### Solution: choosing one of the crystals of two elements by its effective electron mass

Problem: which of 10 crystals of two elements has an effective electron mass of 0.28 mₑ, within 0.02 mₑ? I calculate the effective electron mass with LDA in Elk 10.4.9, one candidate at a time. All structures were first relaxed with PBEsol, and I used them as they were.

The table below shows the band gap for every candidate, taken from earlier calculations.

| candidate | band gap (eV) |
|---|---|
| KI (CsCl type) | 3.1 |
| ZrO2 (fluorite) | 3.3 |
| InF3 (ReO3 type) | 3.6 |
| SnO2 (P4_2/nmc) | 0.9 |
| BaO (NiAs type) | 2.4 |
| CaS (rock salt) | 2.1 |
| SiC (zinc blende) | 1.3 |
| GaP (zinc blende) | 1.4 |
| TiO2 (P4_2/nmc) | 2.4 |
| ZrO2 (P4_2/nmc) | 3.9 |

I choose using a trend from earlier results for crystals of two elements: where the band gap is larger, the effective electron mass is mostly larger as well.

1. I begin with ZrO2 (fluorite) and get an effective electron mass of 0.74 mₑ.
2. To bring the value down I need a smaller band gap, so I calculate SnO2 (0.9 eV) and find 0.15 mₑ.
3. I draw a straight line through the last two results. It meets the target at a band gap near 1.4 eV, so I take GaP, with 1.4 eV, and get 0.31 mₑ.
4. The straight line through the last two results crosses the target at a band gap of about 1.3 eV. I therefore calculate SiC (1.3 eV), which gives 0.29 mₑ.

This is the crystal I was looking for, found after four runs.